# Screening crystals of space group C2/m for a target band gap

Which of 12 crystals of space group C2/m has a band gap of 4.80 eV, within 0.20 eV? The band gap is calculated with PBEsol+D3(BJ) in GPAW 26.7.0, one candidate at a time. The calculations use structures relaxed previously with r2SCAN+D3(BJ).

The mean atomic mass of each candidate is already known:

\begin{tabular}{lr}
\hline
candidate & mean atomic mass (u) \\
\hline
Hg3Sb2S2Cl8 & 79.53 \\
GeSnO3 & 47.87 \\
Zn3Bi2S2Cl8 & 64.12 \\
SiCl3 & 33.61 \\
BiBr3 & 112.17 \\
CaMg2Cl6 & 33.49 \\
BiCl & 122.22 \\
InSe & 96.90 \\
GaSe & 74.35 \\
Mg3Bi2S2Cl8 & 55.91 \\
BiBr & 144.44 \\
BiI & 167.94 \\
\hline
\end{tabular}

The mean atomic mass serves as a guide here, since earlier results for crystals of space group C2/m show that a higher mean atomic mass mostly comes with a smaller band gap.

First run: Zn3Bi2S2Cl8, giving 2.52 eV. The result is below the target. We move to a lower mean atomic mass and take CaMg2Cl6 (33.49 u), which gives 4.93 eV. This crystal matches the target value 4.80 eV, so the search stops after two runs.